The question is at which biaxial strain in the (001) plane the density of Si3Ge4Sn (Amm2) comes to 4.28 g/cm³, within 0.01 g/cm³. It is settled by GFN1-xTB calculations run in tblite. Runs are possible only at -3, -2, -1 and 0 %.

At −2 % the result is 4.33 g/cm³. Stretching a crystal usually lowers its density. With the current value too high, that points to 0 %, which gives 4.25 g/cm³. The last two runs give a linear estimate of about −0.8 %. Nearest available: −1 %, with 4.28 g/cm³. Close enough to 4.28 g/cm³, and the search stops here.